The question here is at which pressure the band gap of RbCl (rock salt) comes to 7.92 eV, to within 0.03 eV. Calculations with G0W0@LDA in ABINIT 10.8.3 are used to find it. All structures had first been relaxed with r2SCAN, and the calculations were then done on those structures. We are restricted here to a fixed set of settings, namely 0, 1.5, 3, 4.5 and 6 GPa.

The first run, at 3 GPa, gives 8.09 eV.

Since the result is too high and one run does not show which way to move, a second run follows at 1.5 GPa. It yields 7.94 eV.

Since this falls within the tolerance, the search ends after two runs.